The question addressed was at which pressure the effective electron mass of BaLiLaTeO6 (F-43m) attains 0.977 mₑ, within 0.005 mₑ. It was answered by PBE calculations performed with VASP 6.6.1. The accessible settings are restricted to 0, 4, 8 and 16 GPa, and no runs are possible at any other value.

A first calculation was made at 0 GPa, yielding 0.867 mₑ. A value below the target was obtained in the first run, which used a setting at one end of the range. The search is therefore continued on the one remaining side, with 8 GPa. The result is 0.895 mₑ.

Although the change was in the right direction, it was insufficient. A run at 16 GPa, further on, yielded 0.974 mₑ. The target of 0.977 mₑ is thus met within the tolerance, and the search is ended after three runs.